At which number of layers does MoS2 (R3m) reach a band gap of 1.78 eV, within 0.05 eV? We answer this with PBE+D3(BJ) calculations in GPAW. Runs can only be done at 1, 2, 3 and 5 layers.

The first run, at 5 layers, gives 0.78 eV. Since the opening run used a limiting setting and its value was too low, only one side is left to try. Running 2 layers next gives 1.19 eV. Not far enough yet. The next run, at 1 layer, yields 1.77 eV. That is close enough to the target of 1.78 eV, and the search stops here.

All runs, in the sequence in which they were carried out, are collected here.

| layers | band gap (eV) |
|---|---|
| 5 | 0.78 |
| 2 | 1.19 |
| 1 | 1.77 |